To identify a crystal with a density of 11.28 g/cm³ (tolerance 0.40 g/cm³) among 11 crystals that contain platinum, candidates were calculated sequentially with PBE in VASP 6.6.1.

Known values of the mean atomic mass for all candidates are given in the following table.

| candidate | structure | mean atomic mass (u) |
|---|---|---|
| VPt3Si | Pm-3m | 132.85 |
| PtGe3 | R-3m | 103.24 |
| PtIr | rock salt | 193.65 |
| ZrPt2Cl3 | P-3m1 | 97.96 |
| PdPt2 | I4/mmm | 165.53 |
| PtBi | rock salt | 202.03 |
| PtH6C2 | Fm-3m | 25.02 |
| FePt | zinc blende | 125.46 |
| TaPtGe4 | Cm | 111.09 |
| TlPt2 | Pmn2_1 | 198.18 |
| PtSe2 | rutile | 117.67 |

Earlier results for crystals that contain platinum show that those with a higher mean atomic mass mostly have a higher density. This guides the choice of candidates.

The first candidate is PtIr. Its density comes out as 18.41 g/cm³.

The result exceeds the target. The next candidate has a lower mean atomic mass: ZrPt2Cl3 (97.96 u), which gives 8.38 g/cm³.

From a straight line through the two most recent results, the target lies at a mean atomic mass of about 125.63 u. The next run is therefore FePt (mean atomic mass 125.46 u), giving 11.08 g/cm³.

This is the required crystal. The search is complete after three runs.